The task: find the strain along [100] under uniaxial stress at which Si3SnO8 (Cmmm) has a band gap of 3.38 eV, give or take 0.01 eV. Each trial is a revPBE+D3(BJ) calculation run in Quantum ESPRESSO. Before these calculations, the crystal structures had been relaxed with PBEsol. Only the settings -1.2, 0, +1.2 and +2.4 % are open to us, so we work with these.

The first run, at 0 %, gives 3.49 eV. Since the result is too high and one point says nothing about the trend, we also try -1.2 %. This gives 3.54 eV. A linear estimate from the last two runs puts the target at roughly +2.6 %. The nearest setting we can use is +2.4 %, which gives 3.36 eV. Now the target is bracketed by 0 % and +2.4 %. We pick +1.2 %, between the two, and get 3.43 eV. Here the search runs out of settings. Between the neighbours +1.2 % and +2.4 % the result passes through 3.38 eV, but neither lands within the tolerance. We report +2.4 % as the closest, with 3.36 eV, and note that a straight line between the two results meets the target at about +2.1 %.